### Searching crystals of space group P6/mmm for a target density of states near the Fermi level

We search 15 crystals of space group P6/mmm for a density of states near the Fermi level of 1.07 states/eV per atom, with a tolerance of 0.04 states/eV per atom. Candidates are calculated one by one using rev-vdW-DF2 in CP2K.

The table below lists the volume per atom of each candidate from earlier calculations.

```
candidate,volume per atom (Å³)
MgB2,9.70
BaPb5,34.70
LaGa2,23.89
SrAg5,21.87
TaB2,9.11
ScB2,9.94
LuB2,11.00
TiB2,8.50
LaAg2,24.67
ZrB2,10.30
SrZn5,18.71
Ti,16.79
SrPd5,18.80
Zr,23.01
Ta,18.34
```

Earlier results for crystals of space group P6/mmm suggest a rule. Those with a larger volume per atom mostly show a higher density of states near the Fermi level, and this steers the choice.

For Ti, the first candidate, the calculation gives 1.00 states/eV per atom.

The value is too low. Ta, with a larger volume per atom of 18.34 Å³, comes next and gives 1.05 states/eV per atom.

This is the crystal the search was looking for.